# Search over strain along [11-20] under uniaxial stress for a target density in TaSi5SnC5 (P3)

Task for TaSi5SnC5 (P3): tune the strain along [11-20] under uniaxial stress until the density hits 5.546 g/cm³, within 0.008 g/cm³. All runs use PET-OMat-S in UPET. The setup allows runs at -3, -1.5, 0, +1.5 and +3 % and at no other settings.

The run at +3 % gives 5.510 g/cm³. The value so far is too low. Since stretching a crystal usually lowers its density, the next run moves to 0 %, which gives 5.593 g/cm³. From the last two runs a straight line gives roughly +1.7 %. We take +1.5 % as the nearest setting. Result: 5.549 g/cm³. The value is close enough to 5.546 g/cm³, so the search closes after three runs.